The aim is to identify which of 16 crystals that contain silver has a maximum zone-centre phonon frequency without LO shift of 257 cm⁻¹, to within 20 cm⁻¹. The maximum zone-centre phonon frequency without LO shift is calculated with PBE in VASP 6.6.1, one candidate at a time.

Values of the volume per atom, obtained in earlier calculations, are available for all candidates and are given below.

```json
[
  {"candidate": "AgSe3 (Im-3m)", "volume per atom (Å³)": 21.64},
  {"candidate": "Ba2AgSb (Heusler)", "volume per atom (Å³)": 36.38},
  {"candidate": "AgBr (rock salt)", "volume per atom (Å³)": 24.88},
  {"candidate": "Ca3Ag3BiP2 (P-6)", "volume per atom (Å³)": 22.40},
  {"candidate": "MgAg (CsCl type)", "volume per atom (Å³)": 18.53},
  {"candidate": "Cu2AgSn (P-6m2)", "volume per atom (Å³)": 18.44},
  {"candidate": "MgCd2Ag (Heusler)", "volume per atom (Å³)": 20.18},
  {"candidate": "Na2AgSn (P6_3/mmc)", "volume per atom (Å³)": 26.70},
  {"candidate": "NaAgO (P4/mmm)", "volume per atom (Å³)": 16.28},
  {"candidate": "AlGaAg2S4 (I-4)", "volume per atom (Å³)": 21.85},
  {"candidate": "CoAgO2 (R-3m)", "volume per atom (Å³)": 10.96},
  {"candidate": "SrAgOF (P4/nmm)", "volume per atom (Å³)": 16.03},
  {"candidate": "LiAg3Br2Cl2 (P4mm)", "volume per atom (Å³)": 22.95},
  {"candidate": "Ag2Hg (P6/mmm)", "volume per atom (Å³)": 19.68},
  {"candidate": "Ag2BrCl (R-3m)", "volume per atom (Å³)": 23.44},
  {"candidate": "MgCdAg2 (Heusler)", "volume per atom (Å³)": 18.94}
]
```

Earlier results for crystals that contain silver show that those with a larger volume per atom mostly have a lower maximum zone-centre phonon frequency without LO shift. This tendency guides the choice of candidates here.

The search begins with MgCdAg2, for which the calculation gives 197 cm⁻¹. This value is too low, so a crystal with a smaller volume per atom is considered next: NaAgO, whose volume per atom is 16.28 Å³. It gives 570 cm⁻¹. Drawing a straight line through the two most recent results, the target corresponds to a volume per atom of roughly 18.51 Å³. Among the candidates left, MgAg, with 18.53 Å³, lies closest, and its calculation gives 195 cm⁻¹. Linear estimation from the two latest results indicates a volume per atom of about 18.16 Å³. Of those remaining, Cu2AgSn (18.44 Å³) is the nearest, and it gives 246 cm⁻¹. As this value is within the tolerance of the target, the search is concluded, and this crystal is the one sought.